The task is to find the biaxial strain in the (001) plane at which the in-plane stress of B2PN (Cm) reaches -4.4 GPa, within 0.8 GPa. Calculations with GFN1-xTB in tblite answer it. Only -1.5, -0.75, +0.75 and +1.5 % can be used. Other settings are not available for runs.

At -1.5 %, the first calculation gives -8.1 GPa. So far the result is too low. Since more stretching needs more tensile stress, the search moves to +0.75 %. That run gives 3.7 GPa. The last two runs define a straight line. It meets the target near -0.79 %. The run is made at -0.75 %, the nearest setting, and gives -3.9 GPa. This is within the tolerance. The search ends.